**Screening of crystals of 5 elements for a target mean nearest-neighbour distance**

Among 12 crystals of 5 elements, one with a mean nearest-neighbour distance of 2.46 Å (tolerance 0.05 Å) is sought. Each candidate is calculated in turn at the PET-OMat-S level in UPET. The following table lists the candidates with their mean atomic masses, which are known beforehand.

| candidate | structure | mean atomic mass (u) |
|---|---|---|
| CsSnIBrCl | Pmm2 | 98.8 |
| La4MnFeCo2Si4 | I-42m | 74.7 |
| BaSrZrMnO6 | Pmmm | 46.7 |
| CdSn2Pb3Te3Se3 | Amm2 | 132.6 |
| Mn2Fe2Co10NiPd | I4/mmm | 61.0 |
| ZrHf4Ti2IrSi8 | Pm | 82.4 |
| Al3Ga3CoNiPt2 | Pm | 79.8 |
| TaNb3Ge4Bi2Sb2 | I4mm | 117.6 |
| Ta4Mo2SiCN4 | Imm2 | 84.3 |
| KCdCO3F | P-6m2 | 32.9 |
| TiAlIn4As5P | Cm | 78.3 |
| ZnCdSiGeO6 | R3 | 37.4 |

In earlier results for crystals of 5 elements, mean atomic mass and mean nearest-neighbour distance mostly increase together. Candidates are chosen accordingly.

1. First run: ZnCdSiGeO6, with a mean nearest-neighbour distance of 1.88 Å.
2. Below target. Next is Al3Ga3CoNiPt2, with a higher mean atomic mass (79.8 u). Result: 2.48 Å.

The result matches the target, which identifies this crystal as the one sought and ends the search.